Biaxial strain in the (001) plane at which Co5Ni (P2/m) attains the wanted strain normal to the plane

At which biaxial strain in the (001) plane does the strain normal to the plane of Co5Ni (P2/m) come to 0.8 %, within 0.1 %? This is answered by PBEsol calculations carried out in VASP. Results can be obtained at -1.5, -0.75, +0.75 and +1.5 % and at no intermediate or additional settings.

At +0.75 %, a value of -0.4 % is obtained. It is known that a crystal that is stretched in a plane usually gets thinner across it. With the current value too low, -0.75 % was therefore chosen next, and 0.4 % was obtained. The linear estimate based on the last two runs is -1.50 %. Taking the nearest available setting, -1.5 %, yields 0.8 %. This is within the tolerance, and the search ends.